We look for the biaxial strain in its plane that gives SnO (single layer) a band gap of 2.983 eV, within 0.020 eV, using PBEsol calculations in VASP. For this exercise, the available settings are limited to 0, +1, +2 and +4 %.

We start at +2 % and obtain 2.765 eV. The value is too low. One run alone does not tell the direction, so we try 0 % next and get 2.982 eV. This result lies within the tolerance, and the search ends here.